**Searching among crystals that contain germanium for a target band gap**

Which of 10 crystals that contain germanium has a band gap of 3.308 eV, within 0.100 eV? To answer this, candidates are calculated one after another with HSE06 in the unnamed plane-wave code.

The table below lists the mean nearest-neighbour distance of every candidate, taken from earlier calculations.

```
candidate            mean nearest-neighbour distance (Å)
IrGeP (Pmn2_1)                                    2.3490
BaAuSi2Ge (I4mm)                                  2.7168
Zn4SiGe3O12 (R3)                                  1.8675
SrCaGe2O6 (P4/mmm)                                2.0356
SrCaGe2O6 (Pmma)                                  2.0287
Si6Ge5C (P31m)                                    2.1852
GeSnS4 (I-4)                                      2.2515
Zr4PdPt3Ge4 (P-43m)                               2.6556
CuGePS (R3m)                                      2.2257
Ca2Ge3O8 (C2/m)                                   1.9343
```

For crystals that contain germanium, earlier results show that a larger mean nearest-neighbour distance mostly goes with a smaller band gap, and the choice of candidates followed this trend.

1. Starting with Zr4PdPt3Ge4, the calculated band gap is 1.294 eV.
2. Because this is too low, we move to a smaller mean nearest-neighbour distance and calculate IrGeP, whose mean nearest-neighbour distance is 2.3490 Å. This gives 0.478 eV.
3. The result for IrGeP moved away from the target, against the rule of thumb, so the mean nearest-neighbour distance is not all that counts. The search continues. Since the value is too low, the next candidate is Zn4SiGe3O12, with a smaller mean nearest-neighbour distance of 1.8675 Å. Its result is 4.138 eV.
4. A straight line through the last two results suggests a mean nearest-neighbour distance near 1.9767 Å. Of those remaining, Ca2Ge3O8 (1.9343 Å) is closest, and it gives 5.093 eV.
5. Against the rule of thumb, Ca2Ge3O8 gives a result further from the target. The mean nearest-neighbour distance alone therefore does not decide the outcome, and the search goes on. Since the value is too high, the next candidate is GeSnS4, with a larger mean nearest-neighbour distance of 2.2515 Å. Its result is 3.332 eV.

The search stopped here, since this crystal gives the required value within the tolerance.